Strain along [0001] under uniaxial stress needed to reach a target band gap in GaBP2 (R3m)

The task is to find the strain along [0001] under uniaxial stress at which GaBP2 (R3m) has a band gap of 1.055 eV, to within 0.007 eV. The calculations use HSE06@PBE in GPAW. Before these calculations, the structures had been relaxed with another method, PBEsol. For this question, results exist at -1, -0.5, 0, +0.5 and +1 % only.

A first calculation at 0 % yields 1.096 eV. This is too high, and with only one run it is not yet clear which way to go. A second run is therefore made at +1 %, giving 1.024 eV. From the last two runs, a linear estimate places the target at roughly +0.57 %. The next run is at +0.5 %, the closest available setting, and yields 1.060 eV. This is within the tolerance, so the search ends here.